### Adjustment of the mean nearest-neighbour distance of Ba2SO (R-3m) through the biaxial strain in the (0001) plane

The question addressed here is which biaxial strain in the (0001) plane yields a mean nearest-neighbour distance of 2.85 Å for Ba2SO (R-3m), within 0.01 Å. It is answered by LDA calculations in Quantum ESPRESSO. The set of settings for which runs are possible is limited to -1, 0, +1 and +2 %.

A first run at 0 % gives 2.87 Å.
It is known that stretching a crystal usually moves its atoms apart. With the value so far too high, -1 % was therefore calculated next, giving 2.85 Å.
Since the deviation from 2.85 Å is within the tolerance, this setting was accepted and the search was terminated after two runs.